At which pressure does the lattice parameter c of HfWCN (R3m) reach 15.28 Å, within 0.01 Å? Calculations with MACE-MPA-0 in MACE answer this. Calculations can be done for 0, 5, 10 and 15 GPa and for no other setting.

First run: at 0 GPa, the value is 15.48 Å. The current value is too high. The next setting follows from physics, because pressure usually shortens the lattice parameters. We choose 10 GPa. It yields 15.28 Å. The result lies within the tolerance. No further runs are needed.